We want to know the biaxial strain in the (110) plane at which Ce2SiSnO8 (I-4m2) has an in-plane stress of 3.209 GPa, to within 0.300 GPa. The runs below were done with PBE in VASP. Results can be looked up for the settings -2, -1, +1 and +2 %, but not for any intermediate setting.

We start at -2 %, which gives -3.623 GPa. At this point the result is too low. It is known that more stretching needs more tensile stress. The search therefore continues with -1 %, and the value becomes -1.806 GPa. The last two runs, joined by a straight line, point to about +1.8 %. The nearest available setting is +2 %. It gives 3.217 GPa. This meets the target within the tolerance. In total the search took three runs.